# Finding the pressure that gives NiAgAsCl (R3m) a chosen volume per atom

What pressure brings the volume per atom of NiAgAsCl (R3m) to 14.362 Å³? We accept anything within 0.100 Å³ and find it with PBEsol calculations in VASP. Keep in mind that runs are possible only at 0, 5, 10 and 20 GPa, and at no other setting.

Starting at 0 GPa, we get 17.332 Å³. The result is too high. It helps to recall that pressure lowers the volume per atom. Following that, we try 5 GPa, which gives 16.277 Å³. The linear estimate from the last two runs is about 14.1 GPa. We take 10 GPa, the nearest setting we have, which gives 15.497 Å³. Putting a straight line through the last two results puts the target at roughly 17.3 GPa. The closest setting is 20 GPa, and there we get 14.386 Å³. Close enough, so no further runs are needed.